Locating a prescribed Debye temperature among crystals of space group Cmmm

Target: a Debye temperature of 337 K within 20 K. Candidates: 11 crystals of space group Cmmm. Calculations: PET-OMat-S, UPET 0.3.1, one at a time. Values of volume per atom from earlier calculations are as follows.

| candidate | volume per atom (Å³) |
|---|---|
| Fe2NiPt | 12.72 |
| LaPdPt4 | 18.93 |
| Y2MgNiAu | 22.09 |
| TiMo3 | 15.87 |
| ZrCr3N4 | 9.81 |
| Hf4TiCrN6 | 11.05 |
| TaNbAl10Pt4 | 15.52 |
| Ti8CN3 | 12.61 |
| MgCdF4 | 13.71 |
| Mn3Co2PtGe6 | 15.25 |
| Ti2Al6CuPt3 | 14.91 |

Among crystals of space group Cmmm, a larger volume per atom has mostly gone with a lower Debye temperature in earlier results. The choice of candidate follows this trend.

First, Ti8CN3. Result: 712 K. Above the target, so the choice moves to a larger volume per atom. Y2MgNiAu (22.09 Å³) gives 225 K. The last two results, joined by a straight line, place the target near a volume per atom of 19.91 Å³. LaPdPt4, with 18.93 Å³, comes nearest and gives 264 K. The linear estimate for the volume per atom is about 13.02 Å³, and of the remaining candidates Fe2NiPt comes nearest, with 12.72 Å³. It gives 403 K. Estimate (straight line, last two results): volume per atom of 15.67 Å³. Remaining candidate closest to it: TaNbAl10Pt4, 15.52 Å³. Result: 325 K. The result matches the target 337 K, so this is the crystal looked for. The search stops after five runs.